Among crystals of space group Cm: finding a crystal with a given band gap

Among 9 crystals of space group Cm, we looked for one with a band gap of 1.3 eV, within 0.1 eV. The band gap was calculated with LDA in GPAW with local orbitals, candidate by candidate. We did not relax the structures here. That had been done earlier with r2SCAN.

We already had the mean atomic mass of all candidates. Here it is.

| candidate | mean atomic mass (u) |
|---|---|
| BaAg2GeSeS3 | 75.11 |
| ZnCd5SeS5 | 72.23 |
| Cd5SnSeS5 | 76.67 |
| Ga2Se2S | 65.89 |
| AlGa2B3N6 | 23.57 |
| In2Se2S | 83.93 |
| ZnCdSe2 | 83.93 |
| GaAgHg2Se3S | 105.97 |
| MgCd5SeS5 | 68.80 |

For crystals of space group Cm, earlier data linked mean atomic mass and band gap. A higher mean atomic mass mostly came with a smaller band gap. That guided which candidate we tried.

The search began with In2Se2S, which gave 0.0 eV. Below the target. A crystal with a lower mean atomic mass was needed. We took Ga2Se2S (65.89 u), which gave 0.3 eV. Too low. The next candidate needed a lower mean atomic mass. AlGa2B3N6 had 23.57 u and gave 3.0 eV. The search ended without a match. The results so far and the search rule put the wanted mean atomic mass between 23.57 u and 65.89 u. No untried candidate lay in that range. The closest result was that of Ga2Se2S, at 0.3 eV.